Adjusting thickness of a hydrogen-capped film with (11-20) faces to reach a chosen band gap in SiGe (wurtzite)

The task was to determine at which thickness of a hydrogen-capped film with (11-20) faces SiGe (wurtzite) has a band gap of 2.80 eV to within 0.05 eV. I answered it with HSE06@PBE runs in GPAW. I took the structures from an earlier relaxation at the PBE level. I can only run calculations at the following settings: 5.9, 7.9, 9.9 and 11.9 Å.

At 11.9 Å, the first result was 1.74 eV. I started at the end of the available range and got a value that was too low. That leaves only the settings on one side, and I continued with 9.9 Å, which gave 1.94 eV. The last step went the right way but not far enough, so I ran 7.9 Å next. It gave 2.32 eV. The direction was right, the step too small. At 5.9 Å I obtained 2.83 eV. The result lies within the tolerance of the target, so no further runs are needed.